## A crystal with a chosen formation energy among crystals of space group Cc

Task: among 13 crystals of space group Cc, find one with a formation energy of -1.03 eV/atom, within 0.06 eV/atom. Method: rev-vdW-DF2. Program: VASP. One candidate per run. Known values of volume per atom from earlier calculations are given in the table for each candidate.

| candidate | volume per atom (Å³) |
|---|---|
| WMoTe4 | 25.582 |
| PdBrCl | 25.134 |
| Ge3SnSe4 | 24.509 |
| PtBrCl | 25.230 |
| WMoS4 | 17.876 |
| Ge4Se3S | 22.782 |
| WMoSe4 | 20.559 |
| ReMoS4 | 17.654 |
| MoBr2O2 | 22.522 |
| NiBrCl | 23.472 |
| Hg4Se3S | 26.583 |
| SnPHO3 | 14.143 |
| Ge2SeS | 22.362 |

Earlier data on crystals of space group Cc: volume per atom and formation energy mostly rise together. So a larger volume per atom points to a higher formation energy. This guides the selection. Run 1 is for SnPHO3. It gives -1.63 eV/atom. Too low. So the next candidate has a larger volume per atom. This is WMoS4, at 17.876 Å³. Result: -1.01 eV/atom. It matches -1.03 eV/atom within the tolerance. The search ends with this crystal.